Selection of crystals that contain yttrium by Young's modulus

Among 9 crystals that contain yttrium, one with a Young's modulus of 370 GPa, within 8 GPa, was sought. Candidates were calculated one after another with PET-MAD-S 1.6+D3(BJ), using UPET 0.3.1.

Earlier calculations had given the formation energy for each candidate, listed in the table below.

| candidate | formation energy (eV/atom) |
|---|---|
| YScAlN3 (P3m1) | -1.820 |
| Y3In5N8 (Cmm2) | -0.801 |
| Y6ScAlN8 (C2/m) | -1.921 |
| Y2AlGa2InN6 (P1) | -1.119 |
| YSc2GaN4 (R3m) | -1.683 |
| Y6AlInN8 (C2/m) | -1.677 |
| Y3AlGa3InN8 (Pm) | -1.033 |
| YAgS2 (P3m1) | -1.638 |
| YSc4N5 (I4/mmm) | -2.214 |

For crystals that contain yttrium, earlier results indicated that the Young's modulus was mostly lower where the formation energy was higher. This rule guided the search. The calculation for Y6ScAlN8, the starting candidate, gave 267 GPa. The result was too low, so a crystal with a lower formation energy was taken next: YSc4N5, whose formation energy is -2.214 eV/atom. It gave 369 GPa. As this crystal met the target of 370 GPa, it was taken as the result of the search.